### Searching films that contain gallium for one with the wanted ionisation energy

Among 11 films that contain gallium, the aim was to find one whose ionisation energy is 5.33 eV, give or take 0.08 eV. Each candidate was calculated in turn with PBE, using VASP 6.6.1.

From earlier calculations, the mean nearest-neighbour distance of each candidate is as follows:

| candidate | crystal structure | film | mean nearest-neighbour distance (Å) |
|---|---|---|---|
| Ga2AsP(100) | Pmn2_1 | 4.0 Å | 2.343 |
| Al3Ga2AsP4(11-20) | R3m | 7.9 Å | 2.362 |
| GaIn4Sb3As2(11-20) | R3m | 4.5 Å | 2.663 |
| Ga2O3(0001) | – | 9 Å, Ga at the surface | 1.899 |
| Al2Ga2AsP3(010) | Cm | 3.9 Å | 2.322 |
| GaIn2SbAs2(11-20) | P3m1 | 6.6 Å | 2.616 |
| Ga3Sb2P(110) | – | 13 Å, P at the surface | 2.554 |
| Al2GaIn2As5(11-20) | R3m | 4.2 Å | 2.486 |
| AlGaInAs3(010) | Cm | 8.3 Å | 2.501 |
| AlGaInP3(010) | Imm2 | 6.0 Å | 2.410 |
| ScGaO3(11-20) | R3c | 7.8 Å | 1.936 |

Within films that contain gallium, earlier results point to a lower ionisation energy for those with a larger mean nearest-neighbour distance in most cases, so I used that as a guide. The search began with Ga2O3(0001), giving 6.83 eV. Too high, so I moved to a crystal with a larger mean nearest-neighbour distance, namely Al2GaIn2As5(11-20) (2.486 Å), which gave 5.35 eV. This crystal fits the target, so no further candidates needed checking.